The aim is to find which of 14 crystals that contain oxygen has a mean nearest-neighbour distance of 1.619 Å, within 0.030 Å. The mean nearest-neighbour distance is calculated with PET-OMat-S+D3(BJ) in UPET, one candidate at a time. The table below gives the known mean atomic mass of every candidate.

| candidate | mean atomic mass (u) |
|---|---|
| Ba2InBiO6 (Fm-3m) | 69.4 |
| Ba2YNbO6 (Fm-3m) | 55.2 |
| ZrSnO4 (P-3m1) | 45.7 |
| LiIO3 (P6_3) | 36.4 |
| CuSiO3 (Pmma) | 27.9 |
| Mg2CdO3 (Immm) | 34.8 |
| AlInSn2O6 (R3) | 47.5 |
| CuSnH12N2O6 (P-1) | 14.5 |
| Bi2SeO2 (I4/mmm) | 105.8 |
| GaInCdO4 (R3m) | 51.6 |
| Ba2MnWO6 (Fm-3m) | 60.9 |
| SiO2 (Pccn) | 20.0 |
| InAgO2 (R-3m) | 63.7 |
| SiO2 (C2) | 20.0 |

Earlier results for crystals that contain oxygen show that those with a higher mean atomic mass mostly have a larger mean nearest-neighbour distance. This trend guides the choice of the next candidate.

The search starts with AlInSn2O6. Its calculated mean nearest-neighbour distance is 2.014 Å. Since the last result is too high, SiO2 (Pccn) is chosen next for its lower mean atomic mass of 20.0 u. The calculation gives 1.617 Å. That value is close enough to the target of 1.619 Å, so this crystal is the one sought.